## A target mean nearest-neighbour distance among crystals that contain magnesium

Which of 8 crystals that contain magnesium has a mean nearest-neighbour distance of 2.874 Å, within 0.030 Å? We answer this one candidate at a time. Each calculation uses HSE12 in the unnamed code. Below, each candidate appears with its known mean atomic mass.

| candidate | structure | mean atomic mass (u) |
|---|---|---|
| Mg2NbO3 | P-3m1 | 31.59 |
| MgTe | rock salt | 75.95 |
| Mg3Te2Se | Immm | 67.85 |
| MgSe | rock salt | 51.64 |
| Mg2TaO3 | P-3m1 | 46.26 |
| Mg6Te5Se | C2/m | 71.90 |
| Mg2VO3 | C2/m | 24.59 |
| Mg6TeSe5 | C2/m | 55.69 |

Among crystals that contain magnesium, a higher mean atomic mass mostly goes with a larger mean nearest-neighbour distance. Earlier results show this. We use it to pick the next candidate.

The first calculation is for MgTe. It yields 2.963 Å. The value is too high. We choose Mg6Te5Se, whose mean atomic mass is lower, at 71.90 u. It returns 2.855 Å. This matches the target of 2.874 Å. The crystal sought is found after two runs.